This page tracks a search: what biaxial strain in the (001) plane brings the in-plane stress of Li2CuS2 (P-4m2) to -2.12 GPa, to within 0.20 GPa? The calculations use PET-OMAD-S in UPET. The workflow accepts only -3, -1.5, +1.5 and +3 % as settings, so the answer has to come from this list.

Our first run uses -1.5 % and returns -1.01 GPa. With the value too high, we turn to -3 %, because more stretching needs more tensile stress. This run gives -2.15 GPa. With this result inside the tolerance, the search is complete.